**Search for the share of Ti replaced by Zr that gives TiSiO4 (P2) the wanted formation energy**

The aim is to find the share of Ti replaced by Zr at which TiSiO4 (P2) has a formation energy of -2.935 eV/atom (within 0.007 eV/atom), using PBE calculations carried out with VASP. At 0, 33.3, 66.7 and 100 %, and at no other setting, runs could be performed.

The first run, at 100 %, gives -3.017 eV/atom.

Here the opening run sat at a limit of the range and came out too low. The search therefore turns to the remaining side, where 66.7 % gives -2.988 eV/atom.

A linear estimate from the last two points puts the target near 6 %, so the next run is at 0 %, the closest available setting. It yields -2.914 eV/atom.

A straight line through the last two runs reaches the target at about 19 %. The nearest available setting is 33.3 %, which gives -2.949 eV/atom.

For the neighbouring settings 0 % and 33.3 %, the results lie on either side of -2.935 eV/atom, yet neither is close enough. The search therefore ends without a match. The nearest result, -2.949 eV/atom, belongs to 33.3 %, and a linear estimate puts the target at about 20 %.